The aim was a maximum atomic spin moment of 3.176 μB for Ba2TaFeO6 (P4/mmm), to within 0.006 μB, by adjusting the strain along [110] under uniaxial stress. The calculations used PBEsol in VASP. No settings other than -4.5, -3, -1.5 and 0 % can be used for the runs.

At 0 %, the calculation gives 3.298 μB.

An extreme setting was used first, and the value it produced is too high. The remaining options are all on one side, so the next run is at -1.5 %, with the result 3.244 μB.

A straight line through the last two runs reaches the target at about -3.4 %. The nearest available setting is -3 %, which gave 3.208 μB.

Linearly, the target would be reached at about -4.3 %. The nearest setting available is -4.5 %, and it yields 3.180 μB.

The search ends here, with 3.180 μB at -4.5 %, after four runs.